Goal: find which of 8 crystals of space group Cm that contain sulfur has a formation energy of -0.9126 eV/atom, within 0.0500 eV/atom. Candidates are calculated one at a time with r2SCAN in VASP.

Earlier calculations have already provided the volume per atom of every candidate:

```
candidate    volume per atom (Å³)
Na4SeS5                    21.572
Li4Nb4S7O                  15.130
Cd5SeS4                    26.112
Hg5PbSe3S3                 29.006
Zn5PbSe3S3                 23.282
Hf5SN5O                    12.908
Al3GaS6                    18.852
Ag2HgSnSe3S                27.216
```

Among crystals of space group Cm that contain sulfur, a larger volume per atom has mostly gone with a higher formation energy in earlier results, and the choice follows this. The first candidate is Al3GaS6, with a formation energy of -1.1170 eV/atom. Too low. We move to a larger volume per atom and take Zn5PbSe3S3 (23.282 Å³), which gives -0.7729 eV/atom. The last two results, joined by a straight line, point to a volume per atom near 21.483 Å³. Among those left, Na4SeS5 at 21.572 Å³ is closest, and it gives -0.8146 eV/atom. With all three runs done, the search has not reached its target of -0.9126 eV/atom. The volume per atom sought should fall between 18.852 Å³ and 21.572 Å³, as the results and the search rule indicate, but the untried candidates all lie outside that range. The closest value, -0.8146 eV/atom, belongs to Na4SeS5.